## Finding the biaxial strain in the (100) plane that gives TaVO5 (P2_1/m) a target band gap

The target here is a band gap of 1.58 eV for TaVO5 (P2_1/m), accepted within 0.02 eV. Runs at different values of the biaxial strain in the (100) plane are calculated with PW91 in SIESTA until one meets it. The crystal structures used here were relaxed beforehand with PBE. Calculations are possible at -2, -1, 0, +1 and +2 %. Settings in between these values are not covered.

Starting at +1 %, the calculation returns 1.42 eV. The result lies below the target. With only one run, the direction is not yet known, so the next run is placed at -1 %. It gives 1.58 eV. This result is within the tolerance, so the search ends here.